There are 11 crystals that contain zinc. We need one with an effective hole mass of 0.77 mₑ within 0.01 mₑ. Each candidate is run separately with LDA in VASP. Earlier runs already give the band gap for all candidates. See the table.

```
candidate,structure,band gap (eV)
CdZnS2,P-4m2,1.361
Zn3BeHg3S7,R3m,0.298
MgZn4CdO6,R3,0.909
Zn5Te4S,R3m,0.455
Zn5CdTe2Se3S,Cm,0.803
MgZnCdTe3,Imm2,1.274
Ca2ZnWO6,P2_1/c,2.986
MgZnCd4Se3S3,Pm,0.973
MgZn4HgS6,R3m,0.964
MgZn2S3,Cc,2.491
Mg3ZnCd4S8,Pm,1.722
```

For crystals that contain zinc, earlier results show a trend: those with a larger band gap mostly have a larger effective hole mass. The search uses this. We start with Zn3BeHg3S7. Result: 0.21 mₑ. Too low. We choose Ca2ZnWO6, with a larger band gap of 2.986 eV. It gives 0.77 mₑ. This crystal fits the target 0.77 mₑ. The search ends here, after two runs.